So for AlIn3SbP3 (Cm), we're looking for the share of In replaced by Ga where the lattice parameter b comes out at 4.006 Å, within 0.010 Å. The runs are MACE-MPA-0+D3(BJ), done in MACE 0.3.16. Runs are possible at 0, 16.7, 66.7, 83.3 and 100 %. That's the full list.

Start with 16.7 %. It comes out at 4.128 Å. We're above the target. Which way to move? One run can't say. So we try 0 %, and get 4.177 Å. Draw a straight line through the last two runs. It hits the target at about 58 %. The nearest setting we can use is 66.7 %. There we get 4.003 Å. That is within the tolerance. We stop here.